## Search over biaxial strain in the (111) plane for a target density in W (bcc)

Using the unnamed code with r2SCAN, runs for W (bcc) at different values of biaxial strain in the (111) plane are made until the density comes within 0.04 g/cm³ of 19.27 g/cm³. Available settings for the runs: -2, -1, 0, +1 and +2 %, and no others.

Starting point −1 % yields 19.40 g/cm³.

Because stretching a crystal usually lowers its density, a value that is too high means stepping toward +1 %. Result: 18.97 g/cm³.

From the last two runs, a linear estimate gives roughly −0.4 %. The closest setting that can be run is 0 %, and it yields 19.19 g/cm³.

Outcome: nothing within tolerance. Results for the neighbouring settings −1 % and 0 % lie on either side of 19.27 g/cm³. 0 % comes closest with 19.19 g/cm³, and a straight line between the two reaches the target at about −0.4 %.